In this exercise, we search 12 crystals of space group P3m1 for one with a volume per atom of 12.826 Å³, to within 0.400 Å³. Each candidate is calculated separately with PET-MAD-S 1.6 in UPET.

For every candidate, the mean atomic mass is known in advance. Here are the values:

| candidate | mean atomic mass (u) |
|---|---|
| TiCoNiSi6 | 37 |
| ZnBeTeSe | 70 |
| CuAuPd2Sn | 118 |
| Mg2Cu4Se3S3 | 53 |
| HgSnPN | 91 |
| Be3Cd3SeS5 | 50 |
| AlGaIn4N6 | 53 |
| AlIn3As3N | 76 |
| Ga3InN4 | 48 |
| AlIn5N6 | 57 |
| Ge2Sn9C | 102 |
| InPd | 111 |

For crystals of space group P3m1, a higher mean atomic mass mostly goes with a larger volume per atom, according to earlier results. This helps us decide which candidate to try.

1. We start with Mg2Cu4Se3S3. Its volume per atom is 20.378 Å³.
2. Since we are above the target, we move to a lower mean atomic mass and try Ga3InN4, with a mean atomic mass of 48 u. This gives 12.387 Å³.
3. Fitting a straight line through the last two results, the target lies near a mean atomic mass of 48 u. So we try Be3Cd3SeS5, with a mean atomic mass of 50 u, and obtain 20.070 Å³.

The search ends here without a hit. The rule that guided it, combined with what we computed, points to a mean atomic mass somewhere from 48 u to 50 u. There is no untried candidate in that interval, so we stop. For the record, the closest result was the one for Ga3InN4, at 12.387 Å³.